Which of these 13 crystals of space group P3m1 that contain carbon has an elastic constant C13 of 102.7 GPa, give or take 5.0 GPa? One candidate at a time, PET-OMAD-S calculations in UPET answer that.

For each candidate, the formation energy is available from earlier calculations:

```
candidate	formation energy (eV/atom)
HfNb3Si2C6	0.02
Ta2WSi3C6	0.12
Si2GeSnC2	0.36
Ta2W3C2N3	-0.69
VWSi2C4	0.09
Si4PbC5	0.24
TaSi5C6	-0.13
Zr2NbCN2	-1.49
Ta2NbCN2	-1.03
HfTiNb2C2N2	-1.17
TaGaC2	0.37
HfTa2SiC4	-0.03
HfW5CN5	-0.25
```

Going by earlier results for crystals of space group P3m1 that contain carbon, those with a higher formation energy mostly have a lower elastic constant C13. This guides which one to try. Starting with HfTiNb2C2N2, the result is 134.3 GPa. Since the result is above the target, I picked Ta2NbCN2, with a higher formation energy of -1.03 eV/atom, and got 163.6 GPa. Against expectation, Ta2NbCN2 lands further from the target, which shows that formation energy isn't the only factor. With the last result too high, TaSi5C6 follows (formation energy -0.13 eV/atom, which is higher), and it gives 104.5 GPa. This crystal matches 102.7 GPa within tolerance, which ends the search.